**Selecting among crystals that contain tellurium by band gap**

Which of 13 crystals that contain tellurium has a band gap of 0.41 eV, within 0.03 eV? To answer this, the band gap is calculated with HSE03 in VASP for one candidate after another. Before these calculations, the structures were relaxed with PBE+D3(BJ). Below is a table of the candidates and their known mean atomic mass.

| candidate | mean atomic mass (u) |
|---|---|
| GaIn3Te2Se2 (P3m1) | 103.4 |
| SbTe (P6_3/mmc) | 124.7 |
| WTeS (P-3m1) | 114.5 |
| Ga2TeSe (R3m) | 86.5 |
| Bi3SbTe5Se (Cm) | 146.6 |
| BiSbTe3 (C2/m) | 142.7 |
| PtMoTeSe3 (P3m1) | 109.3 |
| BiSbTe3 (R3m) | 142.7 |
| In2TeSe (R3m) | 109.1 |
| BiSbTe3 (P2_1/m) | 142.7 |
| AlSbTeSe2 (R3m) | 86.9 |
| Sb2TeSe2 (R-3m) | 105.8 |
| Ga3InTeSe3 (P3m1) | 86.1 |

In earlier results for crystals that contain tellurium, the mean atomic mass and the band gap mostly move in opposite directions, so that a higher mean atomic mass tends to mean a smaller band gap. The candidates are picked with this in mind. A first calculation for BiSbTe3 (P2_1/m) gives a band gap of 0.37 eV. Since the value is too low, the next choice is SbTe, with a lower mean atomic mass of 124.7 u. The result is 0.00 eV. Against expectation, SbTe lies further from the target. The mean atomic mass alone does not decide the outcome, so the search goes on. Since the value is too low, the next choice is AlSbTeSe2, with a lower mean atomic mass of 86.9 u. The result is 0.40 eV. This is the crystal the search was looking for.